We want the strain along [0001] under uniaxial stress that brings the mean nearest-neighbour distance of Al4GaAs5 (R3m) to 2.4396 Å, with a tolerance of 0.0010 Å. To find it, we run calculations with LDA in CP2K at several settings. For this exercise, a calculation can be done at -1.2, 0, +1.2 and +2.4 %, but not in between or beyond these values.

The first run, at 0 %, gives 2.4366 Å. The value so far is too low. Since stretching a crystal usually moves its atoms apart, the next setting should be +1.2 %. It gives 2.4402 Å. This meets the target of 2.4396 Å within the tolerance, which took two runs in all.